## How to tune the mean nearest-neighbour distance of AlGa3P2N2 (Cmm2) through the biaxial strain in the (001) plane

We look for the biaxial strain in the (001) plane at which AlGa3P2N2 (Cmm2) has a mean nearest-neighbour distance of 2.1295 Å. A result within 0.0010 Å of this counts as a match. All runs use PBE in GPAW. The settings available to us are limited to 0, +1.2, +2.4 and +3.6 %, so the search has to stay within these values.

The first run, at 0 %, gives 2.1034 Å. The value so far is too low. We know that stretching a crystal usually moves its atoms apart, so the next setting should lie on the side this points to. We try +2.4 %, which gives 2.1213 Å.

The last two runs define a straight line, and that line reaches the target near +3.5 %. The closest setting on offer is +3.6 %. It gives 2.1299 Å. This is within the tolerance, so we stop. In total the search needed three runs.

The table below lists every run described above, in the order in which it was made.

| strain (%) | mean nearest-neighbour distance (Å) |
|---|---|
| 0 | 2.1034 |
| 2.4 | 2.1213 |
| 3.6 | 2.1299 |